For Si4Ge7Sn (Cm), we search for the share of Si replaced by P that gives a lattice parameter c of 9.631 Å, with a tolerance of 0.003 Å. The calculations use PET-OMat-S in UPET. You can pick from 0, 8.33, 12.5 and 25 %, and no other settings are possible for the runs.

Our starting point is 25 %, with a result of 9.583 Å. The first run, at the outermost setting, gave a value that is too low. With that, the search can only move in one direction. Next comes 12.5 %, with a result of 9.631 Å. That falls within the tolerance, so the search is finished.